# Biaxial strain in the (0001) plane needed for a given mean nearest-neighbour distance in Cs6Cl4O (R-3c)

The mean nearest-neighbour distance of Cs6Cl4O (R-3c) is to be brought to 3.0998 Å, within 0.0020 Å, by varying the biaxial strain in the (0001) plane. Each run is a PBE calculation in Quantum ESPRESSO. The accessible settings are limited to -2, -1, 0, +1 and +2 %.

A first run at +1 % yields 3.1307 Å. The result so far is too high. As stretching a crystal usually moves its atoms apart, the search moves to -1 %, which yields 3.1135 Å. By a straight line through the last two points, the target lies at about -2.6 %. -2 % is nearest and gives 3.1010 Å. This matches the target of 3.0998 Å within the tolerance, so the search ends after three runs.